At which strain along [11-20] under uniaxial stress does the uniaxial stress of SiC (P3m1) reach 13.09 GPa, within 1.00 GPa? Calculations with PBEsol in the unnamed code answer this. Runs are available only at -3, -1.5, +1.5 and +3 %.

At +1.5 %, the first result is 6.70 GPa.

So far the value was too low. The next setting, +3 %, lies on the side indicated by the fact that more stretching needs more tensile stress. Its result was 12.89 GPa.

This meets the target of 13.09 GPa within the tolerance, and the search stops after two runs.